This section records a search for the share of Ta replaced by Nb at which the density of Ta4N5 (I4/m) equals 8.08 g/cm³ to within 0.30 g/cm³. All runs used PET-MAD-S 1.6 in UPET. I can only run the calculation at the following settings: 0, 25, 50, 75 and 100 %.

My first run was at 100 %, and the result is 7.26 g/cm³. My first run used a setting at one end of the range, and its value came out too low. That leaves only the settings on one side, so I ran 50 % next. It gives 10.14 g/cm³.

A straight line through the two latest runs points to about 86 %. The nearest available setting is 75 %, where I obtained 8.70 g/cm³. I stopped without a setting that matches. The target, 8.08 g/cm³, falls between the results at 75 % and 100 %, which are adjacent, and neither is close enough. The nearest result belongs to 75 % and is 8.70 g/cm³. Joining the two results by a straight line, I estimate that 8.08 g/cm³ would be reached at about 86 %.